Calculations with PBE in CP2K 2026.2 serve to determine the biaxial strain in the (0001) plane at which Ti4AlInC2 (P-6m2) reaches a density of 5.20 g/cm³, within 0.02 g/cm³. The accessible settings are limited to -3, -1.5, 0, +1.5 and +3 %, and no intermediate values can be run.

Starting at +1.5 %, the result is 4.97 g/cm³. Because stretching a crystal usually lowers its density, a value that is too low indicates which side to search next. The choice is 0 %, giving 5.08 g/cm³. Next, a linear estimate through the last two runs gives about -1.6 %, so the run is made at -1.5 %, the nearest available. It gives 5.21 g/cm³. This is within the tolerance of the target, and the search ends.